## Adjustment of biaxial strain in the (010) plane to set the mean nearest-neighbour distance of Ni4SiGe3 (Pm)

The mean nearest-neighbour distance of Ni4SiGe3 (Pm) was to be brought to 2.2992 Å, within 0.0005 Å, by choice of the biaxial strain in the (010) plane. The runs used PBEsol in VASP. Runs were possible only at the following settings: -2.25, -1.5, -0.75 and 0 %.

At 0 %, the first run gave 2.3091 Å. Because stretching a crystal usually moves its atoms apart and the value so far was too high, the setting -1.5 % was tried next. It gave 2.3022 Å.

The last two runs, joined by a straight line, met the target near -2.15 %. The next run used -2.25 %, as near as was available, and gave 2.2994 Å. This was close enough to 2.2992 Å, and the search was closed after three runs.

Each run described above appears below, in the order in which it was made.

```
strain (%)  mean nearest-neighbour distance (Å)
0                                        2.3091
-1.5                                     2.3022
-2.25                                    2.2994
```